Target: an effective hole mass of 2.766 mₑ (within 0.006 mₑ) for CdF2 (fluorite). The pressure is varied and each setting is calculated with r2SCAN in VASP. The answer is limited to the computed settings, which are 0, 4, 8 and 12 GPa.

The search begins at 0 GPa with a result of 2.726 mₑ. Because the first run, at the end of the range, gave too low a value, all remaining candidates lie on one side. The next is 8 GPa, with a result of 2.778 mₑ.

Since the target falls between the runs at 0 GPa and 8 GPa, the next run is at 4 GPa, between them. The result is 2.747 mₑ. Between the neighbouring settings 4 GPa and 8 GPa, the result crosses the target of 2.766 mₑ, but both values miss the tolerance. Closest is 8 GPa, giving 2.778 mₑ. A straight line through the two results meets the target at roughly 6.5 GPa.

The table that follows lists each run described above, in order.

| pressure (GPa) | hole mass (mₑ) |
|---|---|
| 0 | 2.726 |
| 8 | 2.778 |
| 4 | 2.747 |